The aim here is to find the biaxial strain in the (001) plane at which W18O49 (P2/m) has a mean nearest-neighbour distance of 1.885 Å, to within 0.001 Å. The runs were done with r2SCAN+SOC in the unnamed code. Calculations are available only at the following settings: -0.75, 0, +0.75 and +1.5 %.

A first calculation at +0.75 % yields 1.890 Å.

The value so far is too high. Since stretching a crystal usually moves its atoms apart, the next setting to try is 0 %, which gives 1.885 Å. This is within the tolerance of the target, so the search stops here after two runs.